### Among films that contain selenium, one crystal with the wanted maximum atomic spin moment

Which of 12 films that contain selenium has a maximum atomic spin moment of 1.51 μB, within 0.10 μB? The maximum atomic spin moment is calculated with PBE in VASP, one candidate at a time.

Earlier calculations give the mean nearest-neighbour distance of each candidate, listed below.

```
candidate         crystal structure                     film  mean nearest-neighbour distance (Å)
V3Mn3Se2O10(100)                  –  10 Å, Se at the surface                                 1.94
Co3Te4Se2(010)                    –   9 Å, Se at the surface                                 2.47
LaMn2Se3(001)                     –   9 Å, Mn at the surface                                 2.79
MnCuSe2(11-20)                 R-3m                    7.4 Å                                 2.38
MnCdSe2(11-20)                  R3m                    8.6 Å                                 2.53
V2SeO3(100)                       –   9 Å, Se at the surface                                 1.95
FeCo2Se4(001)                  C2/m                   10.7 Å                                 2.27
CoSe2(001)                     Pa-3                    8.8 Å                                 2.38
MnCrSe2(10-10)                P-3m1                    9.9 Å                                 2.61
FeSe(10-10)                wurtzite                    6.8 Å                                 2.32
KFeSe2(001)                    C2/c                    5.2 Å                                 2.54
CrSe(10-10)               NiAs type                    6.5 Å                                 2.62
```

For films that contain selenium, previous results indicate that the maximum atomic spin moment is mostly larger where the mean nearest-neighbour distance is larger. Candidates are chosen accordingly. The calculation for FeSe(10-10), the first candidate, gives a maximum atomic spin moment of 1.71 μB. As the value is above the target, FeCo2Se4(001) is tried next, having a smaller mean nearest-neighbour distance (2.27 Å). It yields 1.53 μB. The crystal therefore meets the requirement, and the search stops after two runs.